### Volume per atom of NdRh3C (Pm-3m) as a function of biaxial strain in the (001) plane

At which biaxial strain in the (001) plane does the volume per atom of NdRh3C (Pm-3m) come to 15.22 Å³, within 0.02 Å³? Runs with revPBE in Quantum ESPRESSO were made to find out. Runs were possible only at the following settings: -1.5, -0.75, 0, +0.75 and +1.5 %.

The search began at -0.75 %, which gave 15.18 Å³. The next setting, 0 %, was chosen on the side indicated by the fact that stretching a crystal usually gives it more volume, as the value so far was too low. It gave 15.28 Å³. The search stopped here with no setting inside the tolerance. The target, 15.22 Å³, lay between the results of the adjacent settings -0.75 % and 0 %, and neither was within the tolerance. Of the two, -0.75 % was closer, with 15.18 Å³. A straight line between the results met the target at about -0.45 %.